# Finding the strain along [010] under uniaxial stress that gives TaNbP2 (Pmm2) a chosen mean nearest-neighbour distance

For TaNbP2 (Pmm2), the mean nearest-neighbour distance is to reach 2.5042 Å, within 0.0005 Å. The strain along [010] under uniaxial stress needed for this is found with MACE-MPA-0 calculations in MACE. The calculations cover only the settings -2, -1, 0, +1 and +2 %.

Starting at 0 %, the value is 2.5106 Å. The result so far is too high. Since stretching a crystal usually moves its atoms apart, the next setting is -1 %. It gives 2.5084 Å. A linear estimate from the last two runs puts the target near -2.9 %. The closest available setting is -2 %, which gives 2.5044 Å. The result is close enough to the target. The search took three runs.